This search looked for a minimum direct gap of 4.50 eV, within 0.20 eV, among 15 crystals of four elements. The minimum direct gap was computed candidate by candidate with mBJ in VASP. Before these calculations, the structures were relaxed with PBE.

For all candidates, the mean atomic mass was known beforehand:

| candidate | mean atomic mass (u) |
|---|---|
| Mg2WGeO6 (R3) | 40.1 |
| CaLiInF6 (P-31c) | 30.6 |
| Zr2HfTiSe8 (Amm2) | 86.7 |
| Ga2InAs2P (P3m1) | 72.5 |
| Sr2ZrTiO6 (P4/mmm) | 41.0 |
| MgGeSn2O6 (R3) | 43.0 |
| Zn4SiGe3N8 (P1) | 38.7 |
| ZrHfSi2O8 (I-4m2) | 37.8 |
| GeSnTeS (Cm) | 87.8 |
| Si2GeSn3O12 (P1) | 37.6 |
| LaLuTa2O8 (P2) | 67.0 |
| Zr2HfPb3O9 (P4/mmm) | 75.1 |
| MgZn2SnO4 (P-42m) | 42.2 |
| AlGaIn2N4 (Pm) | 47.8 |
| VInSi2O8 (I-4m2) | 29.2 |

For crystals of four elements, earlier results indicated that the minimum direct gap was mostly smaller when the mean atomic mass was higher. Candidates were picked on that basis. The search began with GeSnTeS, which gave 0.76 eV. Too low. A lower mean atomic mass was sought, and AlGaIn2N4, at 47.8 u, gave 1.68 eV. The result lay below the target. The next candidate, CaLiInF6, had a lower mean atomic mass (30.6 u) and gave 8.90 eV. A straight line through the last two results put the target at a mean atomic mass of about 41.1 u. Of the remaining candidates, Sr2ZrTiO6 came nearest (41.0 u) and gave 3.15 eV. Linear estimate of the mean atomic mass at the target: about 38.6 u. Nearest remaining candidate: Zn4SiGe3N8 (38.7 u). Result: 2.90 eV. The result for Zn4SiGe3N8 moved away from the target, against the rule of thumb, so the mean atomic mass was not all that counted. The search continued. Since the value fell short of the target, Si2GeSn3O12 was chosen for its lower mean atomic mass of 37.6 u. Its result was 4.47 eV. After six runs, Si2GeSn3O12 gave 4.47 eV, meeting the target of 4.50 eV.